We search for the biaxial strain in the (0001) plane at which the Fermi velocity of PtMo (WC type) equals 5.766 ×10⁵ m/s within 0.008 ×10⁵ m/s, using PBEsol in SIESTA. Runs can only be done at -3, -2, -1 and 0 %. Nothing in between is available.

At 0 %, the first calculation yields 5.688 ×10⁵ m/s. Run 1 was at an end of the available range. The value was too low. The search continues on the one remaining side. Setting -2 % gives 5.824 ×10⁵ m/s. From a linear estimate through the last two points, the target lies near -1.1 %. The closest available setting, -1 %, yields 5.771 ×10⁵ m/s. This lies within the tolerance, and the search ends.